## Screening of crystals that contain tungsten for transverse speed of sound

This memo describes a search among 14 crystals that contain tungsten for one with a transverse speed of sound of 3.643 km/s, within 0.050 km/s. Candidates are calculated one by one with PET-MAD-S 1.6 in UPET 0.3.1.

The mean atomic mass of each candidate is already known and is listed below.

```
candidate  structure  mean atomic mass (u)
TaWSiC          P3m1                   101
HfTiW2O8        Pmmm                    60
W2MoN3         P-62c                    84
TaAl6W        P4/mmm                    66
Nb3WO8          P2/m                    49
Ti3Ru2W       P4/mmm                    88
TaWMo2       Heusler                   139
WAs2          Cmc2_1                   111
Zr2W3MoN6         Cm                    76
VWSi2C4         P3m1                    42
NbW3            Cmmm                   161
W4MoN5            Cm                    90
IrWGe2       Heusler                   130
ZrWN2            P-6                    76
```

Within crystals that contain tungsten, earlier results show a lower transverse speed of sound for most of those with a higher mean atomic mass. This serves as a guide in choosing among the candidates.

Starting with TaWMo2, the calculation yields a transverse speed of sound of 2.614 km/s.

With the result too low, a candidate with a lower mean atomic mass is selected, namely Zr2W3MoN6 at 76 u. It yields 3.663 km/s.

The search is therefore complete, with this crystal as the result after two runs.